Which of 17 crystals of space group P4/mmm has a formation energy of -0.414 eV/atom, within 0.100 eV/atom? To find out, we calculate the formation energy with PBE in VASP, one candidate at a time.

The table below collects the mean nearest-neighbour distance of each candidate, taken from earlier calculations.

\begin{tabular}{lr}
\hline
candidate & mean nearest-neighbour distance (Å) \\
\hline
ZnPdW6 & 2.78 \\
KLaZr2O6 & 2.24 \\
VRuSi2 & 2.55 \\
Na2ScTa2O8 & 2.22 \\
LuSc2AlO6 & 2.05 \\
LaZnPt2 & 2.85 \\
Tl2BrCl & 3.42 \\
TaAlRu2 & 2.67 \\
ZrHfB2 & 2.43 \\
FeNi2Mo & 2.54 \\
Cs2ScTa2O8 & 2.29 \\
Cs2CdPbCl6 & 2.93 \\
Ba2TiVO6 & 2.15 \\
NiAg2Ru & 2.71 \\
MoTeSe6 & 2.50 \\
Sr2AlBiO6 & 2.13 \\
Cs2BaPbCl6 & 3.14 \\
\hline
\end{tabular}

Previous results give us a rule of thumb for crystals of space group P4/mmm. When their mean nearest-neighbour distance is larger, their formation energy is mostly higher too, and this guides the choice.

1. The first candidate is MoTeSe6, with a formation energy of 0.444 eV/atom.
2. That is too high, so the next pick has a smaller mean nearest-neighbour distance: KLaZr2O6, at 2.24 Å. It gives -3.214 eV/atom.
3. The last two results, joined by a straight line, reach the target at a mean nearest-neighbour distance of about 2.44 Å. Among the remaining crystals, ZrHfB2 is nearest with 2.43 Å, giving -0.400 eV/atom.

That settles it: this crystal is the one we were after.